I looked among 10 crystals of three elements for a minimum direct gap of 3.298 eV, within 0.200 eV. The minimum direct gap was calculated for one candidate after another, with HSE06 in VASP 6.6.1. The following table shows, for every candidate, the volume per atom known from earlier calculations.

| candidate | volume per atom (Å³) |
|---|---|
| KInO2 (R-3m) | 16.9 |
| Ge4Te3Se (Pm) | 26.6 |
| AlCuS2 (R-3m) | 18.6 |
| RbCdF3 (cubic perovskite) | 17.7 |
| GaSiO3 (P-31m) | 11.4 |
| Sc2SeC (R3m) | 21.2 |
| ScRhTe (half-Heusler) | 20.4 |
| InBN2 (R3m) | 10.4 |
| Pb3TeSe2 (P2/m) | 31.1 |
| Sr2HfSe4 (I4/mmm) | 29.3 |

For crystals of three elements, earlier results indicate that a larger volume per atom mostly goes with a smaller value of minimum direct gap, and I chose the candidates with this in mind.

The first candidate is GaSiO3, and its minimum direct gap comes out as 5.416 eV.

Since the result is too high, the next candidate has a larger volume per atom. I chose AlCuS2 (18.6 Å³), which gives 3.403 eV.

So this is the crystal that the search was meant to find, reached after two runs.